**Searching crystals of space group R-3m for a target elastic constant C12**

Among 13 crystals of space group R-3m, we seek one with an elastic constant C12 of 44 GPa, allowing a deviation of 5 GPa. Each candidate is calculated separately with PET-OMat-S, using UPET. The following table lists the candidates together with their volume per atom, which earlier calculations had already provided.

| candidate | volume per atom (Å³) |
|---|---|
| Sn5Te4Se | 31.77 |
| Co3Ni3Cu2 | 11.13 |
| Sc5In2N7 | 11.95 |
| In2TeS | 26.95 |
| Hf5CN4 | 11.85 |
| LaMg2Pt9 | 18.23 |
| Co3Rh | 11.90 |
| Ta4CrC5 | 10.76 |
| Nb2AgRu3 | 16.14 |
| Cd2AsCl | 24.67 |
| Sn5TeSe2S2 | 27.52 |
| NiPdSi4 | 14.84 |
| La2Al3Fe | 21.22 |

Earlier results for crystals of space group R-3m show that those with a larger volume per atom mostly have a lower elastic constant C12, and this guided the choice of candidates. Calculating NiPdSi4 first yields an elastic constant C12 of 114 GPa. Being above the target, this calls for a larger volume per atom. The next candidate is therefore La2Al3Fe, whose volume per atom of 21.22 Å³ leads to 45 GPa. That result matches the target of 44 GPa, so this crystal is the one that was sought.